Target Young's modulus in crystals of three elements

The search looks among 11 crystals of three elements for one with a Young's modulus of 33 GPa ± 7 GPa. Candidates are calculated one by one with MACE-MPA-0+D3(BJ) in MACE.

The table below lists the mean nearest-neighbour distance of every candidate, taken from earlier calculations.

| candidate | structure | mean nearest-neighbour distance (Å) |
|---|---|---|
| HfTeO4 | Cmmm | 2.11 |
| Na3AsS4 | I-43m | 2.43 |
| LaAlTe3 | P3m1 | 2.81 |
| B4PN3 | P-43m | 1.67 |
| K2PtI4 | P4/mmm | 2.92 |
| LiBiBr4 | C2/m | 2.78 |
| Li7Cu2N3 | R-3m | 1.96 |
| Bi4Sb2Se3 | P-3m1 | 2.97 |
| TaSbO5 | Pmmm | 1.95 |
| ScSiSe3 | R-3 | 2.37 |
| YGaN2 | P-4m2 | 2.07 |

Within crystals of three elements, earlier results link a larger mean nearest-neighbour distance to a lower Young's modulus in most cases. Candidates are chosen with this in mind.

For Li7Cu2N3, the first candidate, the Young's modulus comes out at 112 GPa. Above target, so the search moves to ScSiSe3, with a larger mean nearest-neighbour distance (2.37 Å), and obtains 58 GPa. A linear estimate from the last two results points to a mean nearest-neighbour distance near 2.56 Å. The closest remaining candidate is Na3AsS4, at 2.43 Å, with 32 GPa. This crystal fits the requirement within the tolerance, which completes the search after three runs.